This search covers 11 crystals of two elements and targets a density of 11.57 g/cm³ within 0.50 g/cm³. The density is calculated for each candidate in turn, with PBE in the unnamed plane-wave code. The mean atomic mass is already known for each candidate and is listed below.

\begin{tabular}{lrr}
\hline
candidate & structure & mean atomic mass (u) \\
\hline
Ta3H2 & R-3c & 109 \\
Rh3Ir2 & P-6m2 & 139 \\
CrRe & Fd-3m & 119 \\
CdAu2 & cubic Laves & 169 \\
Hf5S3 & I4/mcm & 124 \\
CdI & CsCl type & 120 \\
SiO2 & Imma & 20 \\
MgH4 & I-4m2 & 6 \\
Hf2Ru & cubic Laves & 153 \\
OsH3 & P6\_3/mmc & 48 \\
CsSi2 & P-6m2 & 63 \\
\hline
\end{tabular}

Among crystals of two elements, a higher mean atomic mass has mostly gone with a higher density in earlier results. We use this to pick candidates.

1. We start with CdAu2, which gives 13.81 g/cm³.
2. The result is above the target. Next is Hf2Ru, with a lower mean atomic mass of 153 u, giving 13.02 g/cm³.
3. A linear estimate from the last two points suggests a mean atomic mass near 124 u. Of those left, Hf5S3, at 124 u, comes closest and yields 11.75 g/cm³.

With this result the crystal meets the target of 11.57 g/cm³, and we stop after three runs.